Which of 8 crystals that contain germanium has a Debye temperature of 592.3 K, within 10.0 K, is determined with r2SCAN in the unnamed code, the Debye temperature being calculated for one candidate at a time.

For every candidate, the mean atomic mass is already available, as listed below.

```
candidate           mean atomic mass (u)
SiGeO4 (F-43m)                        27
CdRe3Ge2 (P6/mmm)                    136
TiTaGe2 (R-3m)                        94
Ge5C3 (P-43m)                         50
SiGe (C2/m)                           50
SiGe7 (Pmn2_1)                        67
ZnCu2GeTe4 (I-42m)                    97
SiGeSn2O8 (P2/m)                      39
```

Earlier results for crystals that contain germanium indicate that a higher mean atomic mass mostly comes with a lower Debye temperature, and the candidates are chosen with this in mind. The first candidate is SiGe7, for which a Debye temperature of 396.6 K is obtained. As the value is too low, SiGeSn2O8 is calculated next, its mean atomic mass being lower at 39 u. The result is 687.5 K. This is too high, so a crystal with a higher mean atomic mass is taken next: Ge5C3, with 50 u. It gives 585.7 K. The target is met by this crystal, so no further candidates are examined.